**Screening crystals of space group Immm for a given transverse speed of sound**

The aim is to find, among 15 crystals of space group Immm, a crystal whose transverse speed of sound is 2.530 km/s to within 0.070 km/s. The transverse speed of sound was computed with SevenNet-l3i5 in SevenNet 0.13.0, one candidate at a time.

For all candidates, the mean atomic mass is already known. The values are given in the following table.

| candidate | mean atomic mass (u) |
|---|---|
| Zr2VN3 | 45.9 |
| Hf2TiC3 | 73.5 |
| Zr2ZnNiGe2 | 75.3 |
| Al2GaInTe3Se | 87.5 |
| Hf3Mo2N5 | 79.7 |
| Hf3CN2 | 95.9 |
| Zr2NbO6 | 41.3 |
| Sr2PdSe3 | 86.4 |
| Mg3ZnF8 | 24.2 |
| Ti2NbWO8 | 41.7 |
| Al6NiRh2Ru3 | 60.8 |
| Zr2HfN3 | 67.2 |
| CoMo3 | 86.7 |
| Zr2HfCN2 | 66.8 |
| La2ScS3 | 69.8 |

Among crystals of space group Immm, a higher mean atomic mass mostly goes with a lower transverse speed of sound, according to earlier results. This guides which candidate to try next. The first candidate is Hf3Mo2N5, whose transverse speed of sound comes out as 2.377 km/s. Too low a value calls for a lower mean atomic mass. The next candidate is Zr2ZnNiGe2, at 75.3 u, and it gives 2.524 km/s. The search is complete: this is the crystal being looked for.